The goal is a strain normal to the plane of −0.21 % for LuH2 (fluorite), within 0.04 %. The setting varied is the biaxial strain in the (111) plane. Calculations use r2SCAN in VASP. Runs are possible only at the following settings: -1, -0.5, +0.5 and +1 %.

The first run is at −1 %. It gives 0.39 %. The value so far is too high. Since a crystal that is stretched in a plane usually gets thinner across it, the next setting is taken from the side this points to. That setting is −0.5 %. It gives 0.19 %.

Fitting a straight line to the last two runs gives an estimate of +0.50 %. The run is made at +0.5 %, the nearest available setting. The result is −0.19 %. This meets the tolerance. The workflow ends the search.